This memo tracks a search: for MgCd5S6 (Cm), what biaxial strain in the (010) plane brings the density to 4.531 g/cm³ within 0.008 g/cm³? Each run uses WC in SIESTA 5.4.2. The settings available for runs are -3.6, -2.4, -1.2 and 0 %, and only those.

We start at -2.4 % and get 4.479 g/cm³. So far the result is too low. We know that stretching a crystal usually lowers its density, so that points to -3.6 % as the next setting. It gives 4.530 g/cm³. That result is within the tolerance, which wraps up the search after two runs.